There are 13 films that contain strontium to choose from. The target is a density of states near the Fermi level of 0.90 states/eV per atom, with a tolerance of 0.04 states/eV per atom. The candidates are calculated one after another with PBEsol in VASP. The next table shows one value per candidate. It is the mean nearest-neighbour distance, taken from earlier calculations.

| candidate | crystal structure | film | mean nearest-neighbour distance (Å) |
|---|---|---|---|
| SrLa(11-20) | – | 8 Å, Sr at the surface | 3.5521 |
| SrMg2(10-10) | P6_3/mmc | 11.1 Å | 3.2923 |
| Sr2AuC(001) | Cmcm | 7.5 Å | 2.6721 |
| SrNiO2(001) | Cmcm | 3.7 Å | 1.9668 |
| SrSnP(001) | – | 9 Å, Sn at the surface | 2.6198 |
| Sr5Mg(10-10) | R32 | 8.1 Å | 3.6106 |
| SrPd2Ge2(100) | I4/mmm | 8.7 Å | 2.6068 |
| SrCd(110) | CsCl type | 11.2 Å | 3.3236 |
| Sr2AgPtAs2(11-20) | P-6m2 | 4.3 Å | 2.6398 |
| SrMnCuAs2(100) | I-4m2 | 8.1 Å | 2.5230 |
| SrFe2As2(101) | I4/mmm | 11.1 Å | 2.4427 |
| SrCaN(110) | P2/m | 9.5 Å | 2.3913 |
| SrGaCu2(11-20) | R-3m | 6.4 Å | 2.5789 |

We use a trend to guide the search. For films that contain strontium, earlier results link a larger mean nearest-neighbour distance to a higher density of states near the Fermi level in most cases.

I started with SrMnCuAs2(100). The calculation gives 0.33 states/eV per atom.

This is too low. The next choice is SrMg2(10-10), which has a larger mean nearest-neighbour distance of 3.2923 Å. Its result is 0.90 states/eV per atom.

The target of 0.90 states/eV per atom is met within the tolerance. The search over crystals took two runs.